# A worked search through crystals that contain nitrogen for a given elastic constant C11

Among 12 crystals that contain nitrogen, the one with an elastic constant C11 of 318 GPa is to be found, to within 20 GPa. The candidates are calculated one at a time in VASP 6.6.1 with PBEsol. Before the search is started, the known values of formation energy for the candidates are listed, taken from earlier calculations.

| candidate | structure | formation energy (eV/atom) |
|---|---|---|
| Zr2CN | P4/mmm | −1.4964 |
| Hf3CN2 | P6_322 | −1.5805 |
| Al2InPN2 | P3m1 | −0.4761 |
| YGaN2 | P4/mmm | −0.7872 |
| YSc2InN4 | P4mm | −1.4273 |
| Lu3GaN4 | Pm-3m | −1.4962 |
| Zr2Nb2CN | P4mm | −0.7291 |
| Ge2SnN4 | R3m | −0.0251 |
| ZrTaN2 | P-3m1 | −1.3271 |
| NbNO5 | P4/nmm | −1.2304 |
| BaSrIN | R3m | −1.2052 |
| In2PN | R3m | 0.0618 |

For crystals that contain nitrogen, the formation energy and the elastic constant C11 have mostly moved in opposite directions in earlier results: a higher formation energy went with a lower elastic constant C11. The next candidate is chosen on this basis. A value of 366 GPa is obtained for YSc2InN4, the first candidate. The value is too high. The next candidate is therefore NbNO5, whose formation energy of −1.2304 eV/atom is higher, and 409 GPa is found for it. With NbNO5, the search has moved away from the target, contrary to the rule of thumb. Formation energy is thus only a rough guide, and further candidates are tried. A higher formation energy should bring the value down, so YGaN2 is chosen, with −0.7872 eV/atom. Its result is 328 GPa. Since the result is close enough to the target, 318 GPa, this crystal is taken as the answer.